At what strain along [100] under uniaxial stress does the minimum direct gap of SiGeO4 (Cmmm) reach 5.67 eV, within 0.01 eV? Calculations with G0W0@PBE in VASP answer the question. The geometries used here were relaxed in advance with PBEsol. Runs were possible at a fixed set of values, namely -1.6, -0.8, 0, +0.8 and +1.6 %.

A first run at 0 % returns 5.55 eV. So far the value is too low. To learn which way to move, we also run at +0.8 %. That gives 5.49 eV.

By a linear estimate, the target lies near -1.60 %. The next run uses the closest setting, -1.6 %. It returns 5.67 eV. That counts as a match for 5.67 eV. The search stops after three runs.

The runs are gathered in the table that follows. Their order matches the order in which they were made.

```
strain (%),minimum direct gap (eV)
0,5.55
0.8,5.49
-1.6,5.67
```